# Adjusting biaxial strain in the (001) plane to reach a set band gap in ZrHf3O8 (P-4m2)

The question was which biaxial strain in the (001) plane gave ZrHf3O8 (P-4m2) a band gap of 3.90 eV, within 0.03 eV. It was answered with calculations using PBE in VASP. The workflow allowed runs at -2.4, -1.2, 0, +1.2 and +2.4 % and at no other settings.

The first run, at -2.4 %, gave 4.53 eV.
A value that was too high came from the first run, which had used the setting at the end of the range. The search therefore continued with -1.2 % on the only side left, and this run gave 4.44 eV.
The previous step moved in the right direction without reaching the target, so the search continued at 0 %, which gave 4.36 eV.
The direction was right but the distance too short, so +1.2 % was tried next and gave 4.13 eV.
A linear estimate from the last two runs put the target at about +2.4 %, so the next run was made at the nearest available setting, +2.4 %. It gave 3.89 eV.
The tolerance was met at this point, and the search ended.

The table below lists every run described above, in the order in which it was carried out.

```
strain (%)  band gap (eV)
-2.4                 4.53
-1.2                 4.44
0                    4.36
1.2                  4.13
2.4                  3.89
```